**Adjusting pressure in Ge2SiN4 (P2_1/m) until the minimum direct gap matches the target**

Target for Ge2SiN4 (P2_1/m): a minimum direct gap of 4.69 eV, within 0.03 eV. I change the pressure and calculate each setting with HSE06@PBE in GPAW 26.7.0. Geometries: relaxed earlier with PBEsol, then kept fixed for these calculations. My runs have to be done at one of 0, 4, 8 and 12 GPa.

Starting at 12 GPa, I get 5.07 eV. My starting point was already at the end of the range, and the result there was too high. That leaves only one direction to go, so the next run was 4 GPa, which gave 4.71 eV. Good enough: the result is within tolerance, and I made two runs in total.